Using LDA in PySCF 2.15.1, the band gap is calculated for candidates from a set of 8 crystals that contain silicon, one after another, until one reaches 1.0 eV within 0.1 eV. The crystal structures were relaxed beforehand with a different method, PBEsol.

Before the search, the mean atomic mass of all candidates is known. The values are given below.

\begin{tabular}{lr}
\hline
candidate & mean atomic mass (u) \\
\hline
Si3Ge4Sn (P-43m) & 61.7 \\
HfSi2 (fluorite) & 78.2 \\
Li2SiO3 (Cmc2\_1) & 15.0 \\
Si5Ge (P3m1) & 35.5 \\
Si3C5 (P-43m) & 18.0 \\
ZnSiAs2 (I-42d) & 60.8 \\
IrSi (Pnma) & 110.2 \\
Si5GeN8 (F-43m) & 23.2 \\
\hline
\end{tabular}

The choice is guided by earlier results for crystals that contain silicon, in which a higher mean atomic mass was mostly accompanied by a smaller band gap.

The search begins with Si3C5, and the calculation gives 1.4 eV. The value exceeds the target. The next choice is Si5GeN8, which has a higher mean atomic mass of 23.2 u, and the calculation gives 3.4 eV. The calculation for Si5GeN8 does not follow the expected trend and takes the result further from the target. This indicates that more than the mean atomic mass is involved, and the search carries on. Since the result is above the target, a crystal with a higher mean atomic mass is chosen next. This is Si3Ge4Sn, whose mean atomic mass is 61.7 u, and its result is 0.4 eV. From the last two results, a linear estimate puts the target at a mean atomic mass of about 54.0 u. The best match among the remaining candidates is ZnSiAs2, with 60.8 u. It gives 1.0 eV. This crystal meets the target of 1.0 eV within the tolerance, and the search ends after four runs.